This search goes through 14 crystals that contain sulfur one at a time, calculating the minimum direct gap with HSE06 in VASP 6.6.1, until one reaches 0.9 eV within 0.1 eV. These runs used structures relaxed previously with PBEsol.

Known values of mean atomic mass for all candidates:

| candidate | structure | mean atomic mass (u) |
|---|---|---|
| ZnCdSeS | P3m1 | 72 |
| Mg2ZnS3 | P-3m1 | 35 |
| Cd3Hg2SeS4 | R3m | 95 |
| OsSbS | P2_1/c | 115 |
| HfSnS3 | Pnma | 79 |
| Mg2SnS3 | P-3m1 | 44 |
| Mg3Zn3Se5S | P3m1 | 58 |
| Zn5PbS6 | P3m1 | 61 |
| Rb2S | P6_3/mmc | 68 |
| Cd2TeS | P6_3mc | 96 |
| Zn2TeS | P6_3mc | 73 |
| ReTeS | F-43m | 115 |
| Cd2SO | P3m1 | 68 |
| MgHgS2 | P-4m2 | 72 |

Previous results suggest that, for crystals that contain sulfur, the minimum direct gap is mostly smaller where the mean atomic mass is higher. Candidates are picked with this in mind.

1. Starting with ZnCdSeS: 1.7 eV.
2. Above target, hence a candidate with a higher mean atomic mass: Cd2TeS, with 96 u, giving 0.9 eV.

This is the crystal we were looking for, so the search stops here.